Finding the share of Ga replaced by Al that sets the band gap of BeGa2O4 (P2_1/m)

This search looks for the share of Ga replaced by Al at which the band gap of BeGa2O4 (P2_1/m) comes to 3.618 eV, within 0.080 eV. Each run uses PBEsol in VASP. Before these calculations, the structures had been relaxed with PBE. Only the values 0, 25, 50, 75 and 100 % can be sampled in the calculations.

The first run, at 100 %, gives 4.221 eV.

Run one used the outermost setting, and the value came out too high. The remaining settings are all on one side. The search moved to 75 %. This run gave 3.658 eV. This is within the tolerance of the target. The search ends here.